# A search of films with (010) faces for a given ionisation energy

Among 11 films with (010) faces, one is to be found whose ionisation energy equals 5.4 eV within a tolerance of 0.1 eV. The candidates are calculated one after another, with PBE in SIESTA.

For each candidate, the band gap has been calculated previously. These values are collected in the table.

```
candidate        crystal structure              film  band gap (eV)
MgZnCd2Te4(010)                 Cm             4.6 Å            2.5
GaIn4Sb5(010)                   Cm             7.0 Å            0.3
MgZn2O3(010)                  Imm2            14.7 Å            1.7
LiAg3Br4(010)                 C2/m             4.1 Å            2.9
Si2GeN4(010)                P2_1/m             6.0 Å            1.5
InAlN2(010)                 Pmc2_1             5.8 Å            1.2
Si2Ge3Sn(010)                 Imm2  12.3 Å, H-capped            0.7
Mg3CdO4(010)                    Cm             8.4 Å            2.0
Ba2LaNbO6(010)                C2/m            12.3 Å            2.9
Si2Ge(010)                    Imma  17.5 Å, H-capped            0.8
TiO2(010)                     Pbca             4.6 Å            3.4
```

Earlier results for films with (010) faces show that those with a larger band gap mostly have a higher ionisation energy. This is used to guide the choice of the next candidate.

For GaIn4Sb5(010), taken first, the ionisation energy comes out as 4.5 eV.

The value lies below the target. A candidate with a larger band gap is therefore needed, and InAlN2(010), with 1.2 eV, is calculated, giving 5.0 eV.

A straight line through the last two results puts the target at a band gap of about 1.9 eV. Of the remaining candidates, Mg3CdO4(010) comes nearest (2.0 eV), and it gives 5.4 eV.

For Mg3CdO4(010), a value of 5.4 eV is found, which meets the target. The search is therefore complete after three runs.